Task: find the biaxial strain in the (0001) plane at which the density of ZnBeTeSe (R3m) reaches 5.498 g/cm³ within 0.020 g/cm³, using LDA calculations in GPAW. The calculations can be run at -3, -2, -1 and 0 % and at no other setting.

The run at 0 % comes out at 5.448 g/cm³.

Stretching a crystal usually lowers its density. With the value too low, the search moves to -1 %, which gives 5.527 g/cm³. The target 5.498 g/cm³ lies between the results for -1 % and 0 %, but neither is within the tolerance. Closest is -1 %, with 5.527 g/cm³. A straight line between the two reaches the target at about -0.6 %.